Question: at which share of Ni replaced by Pt does the lattice parameter c of Ta2Ni (I4/mcm) reach 5.10 Å, within 0.02 Å? Calculations with PBEsol in the unnamed plane-wave code answer it. We can run at 0, 25, 50, 75 and 100 % only.

The search starts at 75 %, which gives 5.05 Å. The result is too low. To find the direction, a second run is made at 25 %, which gives 4.88 Å. A straight line through the last two runs reaches the target at about 90 %. The nearest available setting, 100 %, gives 5.13 Å. The results for 75 % and 100 % lie on either side of the target 5.10 Å, but neither is within tolerance. The closest is 100 % at 5.13 Å. A straight line between the two results reaches the target at about 91 %.

All runs described above, in the order they were made:

| share replaced (%) | c (Å) |
|---|---|
| 75 | 5.05 |
| 25 | 4.88 |
| 100 | 5.13 |